**A wanted electronic permittivity among crystals that contain nitrogen**

We calculate the electronic permittivity of 12 crystals that contain nitrogen one after another, with PBE in VASP 6.6.1, until one lands within 0.2 of 6.6. Earlier calculations supply the minimum direct gaps listed here for all candidates.

```
candidate,structure,minimum direct gap (eV)
YSc2InN4,R3m,1.6
LuBe2N2Cl,P-6m2,1.7
AlCuNCl,P3m1,2.0
GaN,zinc blende,1.5
ScAl7N8,Pm,3.9
Al5GaN6,P31m,3.6
MgSiN2,Pna2_1,4.4
Si2GeN4,I-42d,3.2
Sc4InN5,I4/m,1.5
Si2GeN4,R3m,2.6
LiMgN,half-Heusler,2.3
Hf3Si3N8,R3,2.8
```

In crystals that contain nitrogen, a larger minimum direct gap usually comes with a lower electronic permittivity, according to earlier results. The search relies on this.

1. The first candidate is YSc2InN4, with an electronic permittivity of 9.9.
2. Since the value is too high, we choose Si2GeN4 (I-42d), whose minimum direct gap is larger at 3.2 eV. Its result is 5.0.
3. A linear estimate points to a minimum direct gap of roughly 2.7 eV. The closest remaining candidate is Hf3Si3N8, with 2.8 eV. It yields 6.5.

This is the crystal sought. The search takes three runs in all.